We want to find the biaxial strain in the (001) plane that brings the band gap of CsI (rock salt) to 4.091 eV, within 0.010 eV. The band gap is calculated with PBE, using FLEUR. The structures used here come from an earlier relaxation with PBEsol. Runs are possible at -3, -1.5, 0, +1.5 and +3 % and at no other setting.

We start at +3 %, which gives 3.890 eV. The starting setting sat at the edge of what is available, and the value it produced is too low. That leaves only settings on one side. Running +1.5 % next gives 3.965 eV. Drawing a straight line through the last two results gives about -1.0 % for the target. The closest setting that can be run is -1.5 %. It gives 4.090 eV. That result is close enough to 4.091 eV, and the search stops.